# ScGaN2 (P4/mmm): choice of strain along [110] under uniaxial stress for a target volume per atom

The target is a volume per atom of 10.344 Å³ for ScGaN2 (P4/mmm), with a tolerance of 0.006 Å³. The setting varied is strain along [110] under uniaxial stress. Each run is a PET-MAD-S 1.6+D3(BJ) calculation in UPET. Runs are available only at -0.8, 0, +0.8 and +1.6 %.

Starting at +1.6 % gives a value of 10.469 Å³. A value that is too high calls for a change of setting. It is known that stretching a crystal usually gives it more volume. This points to +0.8 %. With +0.8 %, the value is 10.426 Å³. A linear estimate from the last two runs puts the target near -0.73 %. The run is made at -0.8 %, the closest available setting. The result is 10.344 Å³. That is within the allowed distance from 10.344 Å³. The search is complete.